Here we have 12 crystals of three elements. We want one whose bulk modulus is 82 GPa, give or take 4 GPa. The runs use PET-OMat-S in UPET, one candidate at a time. The table shows the volume per atom for each candidate. These values come from earlier calculations.

| candidate | volume per atom (Å³) |
|---|---|
| Na3LiCl4 (Pm-3m) | 21.8 |
| Pb5TeS4 (C2/m) | 28.7 |
| AlMo4C3 (P6_3/mmc) | 12.0 |
| LaGa5Ir (P4/mmm) | 19.9 |
| ZrMoH (Amm2) | 13.5 |
| CoCuAs4 (P-1) | 17.7 |
| Si3GeC2 (C222_1) | 13.5 |
| Al4Ni3Cu (P4/mmm) | 12.3 |
| TiAl2Cu (Pmn2_1) | 14.9 |
| MgCuSe2 (Pmn2_1) | 23.8 |
| Sc2FeSe4 (spinel) | 24.0 |
| WSnO5 (Cc) | 12.6 |

Among crystals of three elements, a larger volume per atom mostly goes with a lower bulk modulus. Earlier results show this. It guides our choice. Our first choice is MgCuSe2. The calculated bulk modulus is 53 GPa. The result is too low. A crystal with a smaller volume per atom should help. We choose LaGa5Ir, at 19.9 Å³, and get 80 GPa. So this is the crystal we were looking for.